Finding the pressure at which Zn3CdSe2S2 (P3m1) attains a chosen lattice parameter a

Using PBE in the unnamed plane-wave code, I searched for the pressure at which the calculated lattice parameter a of Zn3CdSe2S2 (P3m1) equals 4.0204 Å to within 0.0080 Å. Calculations can be carried out only at the following settings: 0, 2, 4, 6 and 8 GPa.

I started the search at 2 GPa, which gave 3.9676 Å. The value obtained so far was too low. Since pressure usually shortens the lattice parameters, I chose 0 GPa as the next setting, which gave 4.0149 Å. This meets the target: at 0 GPa the value is 4.0149 Å, reached after two runs.